At which biaxial strain in its plane does the mean nearest-neighbour distance of PtSe2 (single layer) reach 2.5055 Å, within 0.0008 Å? To answer this, we ran PBEsol calculations in GPAW 26.7.0. We only have calculations at -0.75, 0, +0.75 and +1.5 %, so those are the settings to choose from.

At 0 %, the first result is 2.4996 Å. So far the result is too low. We know that stretching a crystal usually moves its atoms apart, so the search moves to +0.75 %. That run gives 2.5050 Å. That is within the tolerance, so the search stops here.